### Crystals that contain aluminium: search for a crystal with the required band gap

The objective was a band gap of 1.32 eV, within 0.20 eV, from one of 15 crystals that contain aluminium. Candidates were calculated one after another in VASP with MS2. The geometries used were taken from prior relaxations with PBEsol. The mean atomic mass of each candidate was already known and is listed below.

```
candidate,mean atomic mass (u)
AlCo (CsCl type),42.96
Al2CuAg2Ir (P-4m2),87.58
ScAlO3 (R3c),23.99
Al3In2As5 (Imm2),68.52
ZrAl8Co4 (I4/mmm),41.75
AlBP2 (P3m1),24.93
AlGaO3 (R3c),28.94
AlInO3 (R32),37.96
AlCuNCl (R3m),35.00
AlSb (wurtzite),74.37
AlInSbAs (P3m1),84.62
AlAs (zinc blende),50.95
AlW3 (R-3m),144.63
Er3AlN (Pm-3m),108.55
Y2AlBN4 (Pm),33.95
```

For crystals that contain aluminium, earlier results indicated that the band gap was mostly smaller where the mean atomic mass was higher. The search made use of this. The search started with Al2CuAg2Ir, which gave 0.00 eV. Too low. The next candidate, Al3In2As5, had a lower mean atomic mass (68.52 u) and gave 1.43 eV. The result met the target of 1.32 eV within the tolerance, so this was the crystal being sought.